Which share of Al replaced by Zn brings the lattice parameter c of AlGaO3 (R-3) to 13.2400 Å, within 0.0040 Å? r2SCAN+D3(BJ) calculations in the unnamed plane-wave code give the answer. We can run at 0, 7.14, 12.5 and 25 % only.

At 0 %, the first run gives 13.2016 Å. The opening run took the outermost setting and fell short of the target. This leaves a single direction open. Moving to 7.14 % gives 13.2215 Å. From the last two runs, a straight line points to about 13.8 %. Running at the nearest setting, 12.5 %, gives 13.2407 Å. The result is within tolerance, which ends the search after three runs.